Pt (fcc): reaching a target density by varying the share of Pt replaced by Rh

The aim is a density of 18.4 g/cm³ for Pt (fcc), within 0.4 g/cm³, by changing the share of Pt replaced by Rh. Each setting was calculated with PBEsol, using VASP 6.6.1. Keep in mind that we can only run the calculations at 0, 25, 50, 75 and 100 %, so the answer has to be one of those settings.

I started at 25 %, which gives 19.5 g/cm³. The value is too high, but a single run cannot show which way the setting should change. A second run at 0 % gives 21.6 g/cm³.

This took the result further from the target. The next run is therefore on the other side, at 75 %, giving 15.1 g/cm³. With the target somewhere between 25 % and 75 %, the obvious next setting is 50 %. The result is 17.4 g/cm³. No setting hits the target. The results for 25 % and 50 %, which are neighbours in the range, bracket 18.4 g/cm³, but neither is within the tolerance. The closer of the two is 50 %, at 17.4 g/cm³. A straight line between them reaches 18.4 g/cm³ at about 38 %.

So you can follow the steps, I have put all the runs in a table in the order they were made.

\begin{tabular}{lr}
\hline
share replaced (\%) & density (g/cm³) \\
\hline
25 & 19.5 \\
0 & 21.6 \\
75 & 15.1 \\
50 & 17.4 \\
\hline
\end{tabular}